We searched 14 crystals that contain magnesium for one with a refractive index of 1.594 (within 0.050). Candidates were calculated one after another with PBEsol in Quantum ESPRESSO 7.5.

From earlier calculations we had the following values of minimum direct gap for the candidates.

```
candidate          structure  minimum direct gap (eV)
MgIn2S4               spinel                      1.7
MgCu2SiS4              I-42m                      1.6
MgTe             zinc blende                      2.4
MgCdSeS                 P3m1                      1.6
CaMg2Sb2               P-3m1                      1.4
CsMgF3      cubic perovskite                      6.9
MgCd2F6                P-3m1                      3.7
MgZnAl4Se8             F-43m                      1.7
MgF2                  rutile                      6.9
RbMgF3      cubic perovskite                      7.3
KMgF3       cubic perovskite                      7.4
MgGeN2                  R-3m                      2.8
NaMgF3      cubic perovskite                      6.5
La2MgS4               spinel                      1.6
```

The choice followed earlier results for crystals that contain magnesium, in which a larger minimum direct gap was mostly accompanied by a lower refractive index. The first candidate was MgIn2S4, and its refractive index came out as 2.518. This was too high, so a crystal with a larger minimum direct gap came next: NaMgF3, whose minimum direct gap is 6.5 eV. It gave 1.399. The result fell short of the target, so we went to MgCd2F6, whose minimum direct gap of 3.7 eV is smaller. It gave 1.635. That matched the target of 1.594, and no further crystals were checked.